To identify which of 8 crystals that contain silver reaches a maximum zone-centre phonon frequency without LO shift of 654.2 cm⁻¹ within 30.0 cm⁻¹, the maximum zone-centre phonon frequency without LO shift is calculated candidate by candidate with MACE-MPA-0+D3(BJ) as implemented in MACE 0.3.16. For each candidate, the volume per atom obtained in earlier calculations is given in the table below.

\begin{tabular}{lrr}
\hline
candidate & structure & volume per atom (Å³) \\
\hline
AlAgS2 & P3m1 & 18.069 \\
Ti2InAgO6 & I-42m & 11.197 \\
ScAgSeO & I4\_1md & 17.232 \\
CaAgPO4 & Cmcm & 13.005 \\
Ag2O & Pn-3m & 18.062 \\
AgCl & wurtzite & 26.744 \\
Ta2AgBiO7 & P4/mmm & 14.848 \\
Ag2ICl & P4mm & 24.917 \\
\hline
\end{tabular}

Earlier results for crystals that contain silver show that those with a larger volume per atom mostly have a lower maximum zone-centre phonon frequency without LO shift. This trend was used to guide the choice of candidates.

1. A value of 409.7 cm⁻¹ is found for the first candidate, AlAgS2.
2. To raise the result, a crystal with a smaller volume per atom is selected: CaAgPO4 (13.005 Å³). Its calculation yields 1028.3 cm⁻¹.
3. Linear estimation based on the previous two results points to a volume per atom of about 16.067 Å³. Accordingly, ScAgSeO, with 17.232 Å³, is calculated next, giving 536.7 cm⁻¹.
4. A straight-line estimate through the latest two results gives a volume per atom of about 16.222 Å³. Of the candidates not yet calculated, Ta2AgBiO7 lies nearest, at 14.848 Å³, and yields 888.6 cm⁻¹.

After four runs, the search was concluded without a match. A volume per atom between 14.848 Å³ and 17.232 Å³ is indicated for the sought crystal by the guiding rule and the data collected, but no untried candidate lies within that range. The nearest result was that of ScAgSeO, 536.7 cm⁻¹.